# W3MoTe2Se6 (P3m1): biaxial strain in the (0001) plane required for a specified effective electron mass

The effective electron mass of W3MoTe2Se6 (P3m1) depends on the biaxial strain in the (0001) plane, and LDA runs in SIESTA are used to find where it reaches 0.46 mₑ, within 0.01 mₑ. The set of permitted settings is limited to -1.5, -0.75, 0, +0.75 and +1.5 %.

The search starts at 0 %, where the result is 0.53 mₑ. The value is above the target, and the direction is not yet known. A second run is made at -1.5 %, giving 0.46 mₑ. This is within the tolerance of the target, and the search ends after two runs.